Goal for Co2NiPdGe4 (Pm): find the biaxial strain in the (001) plane that gives a density of 8.74 g/cm³, to within 0.01 g/cm³. Runs are done in SIESTA at the PBEsol level. We can set up runs at -0.75, 0, +0.75 and +1.5 % and at no other setting.

Beginning with 0 %, the value comes out at 8.67 g/cm³. Stretching a crystal usually lowers its density. With the value too low, that points to −0.75 % as the next setting. Result: 8.74 g/cm³. Done after two runs. The setting −0.75 % gives 8.74 g/cm³.